This search goes through 9 films with (0001) faces that contain nickel to find one with a maximum atomic spin moment of 0.76 μB within 0.10 μB. Candidates are calculated one by one using PBE in Quantum ESPRESSO. Earlier calculations give the density of states near the Fermi level for each of the candidates, as listed below.

| candidate | crystal structure | film | DOS within 0.2 eV of the Fermi level (states/eV per atom) |
|---|---|---|---|
| Fe2Ni9Pt(0001) | P-3m1 | 12.4 Å | 1.1 |
| NiRhIr(0001) | – | 13 Å, Rh at the surface | 1.5 |
| Ni(0001) | hcp | 8.2 Å | 2.1 |
| Fe2Ni2W(0001) | – | 8 Å, W at the surface | 1.2 |
| NiIr2(0001) | – | 13 Å, Ir at the surface | 1.4 |
| NiPdIr(0001) | – | 13 Å, Pd at the surface | 1.5 |
| Fe3Ni2(0001) | – | 8 Å, Fe at the surface | 1.4 |
| Mg3Ni2O5(0001) | – | 11 Å, Ni at the surface | 0.4 |
| Fe3CoNi(0001) | – | 8 Å, Ni at the surface | 0.9 |

Earlier results for films with (0001) faces that contain nickel show that those with a higher density of states near the Fermi level mostly have a smaller maximum atomic spin moment. We use this to guide the choice.

The search begins with Fe3Ni2(0001). Its maximum atomic spin moment is 3.03 μB. Since the result is too high, the next candidate should have a higher density of states near the Fermi level. We take Ni(0001) (2.1 states/eV per atom) and get 0.71 μB. That matches the target within the tolerance, and the search ends with this crystal.